Search of crystals that contain antimony for a wanted band gap

It was to be found which of 8 crystals that contain antimony reaches a band gap of 0.81 eV, within 0.03 eV. For this, the candidates were calculated one at a time with PBEsol, using the unnamed code.

Known values of the mean atomic mass for all candidates are listed below.

```
candidate,structure,mean atomic mass (u)
InSb,Cmcm,118.29
Ga4SbAs3,P-43m,78.18
AlGa3Sb4,Amm2,90.40
CoSb3,skutterudite,106.05
GaSb,R3m,95.74
LiBeSb,P6_3mc,45.90
Al3InSb4,Cm,85.35
HgSb,Imm2,161.18
```

For crystals that contain antimony, a higher mean atomic mass has been found in earlier results to go mostly with a smaller band gap. The choice was guided by this.

First, HgSb was calculated, with a result of 0.00 eV. Too low, so the search moved to a lower mean atomic mass, choosing AlGa3Sb4 at 90.40 u. It gave 0.16 eV. To bring the result up, Ga4SbAs3 was taken next, as its mean atomic mass of 78.18 u is lower. It gave 0.00 eV. The result for Ga4SbAs3 moved away from the target, against the rule of thumb, so the mean atomic mass is not all that counts. The search was continued. To bring the result up, LiBeSb was taken next, as its mean atomic mass of 45.90 u is lower. It gave 0.81 eV. The tolerance is met, so this is the crystal that was being looked for.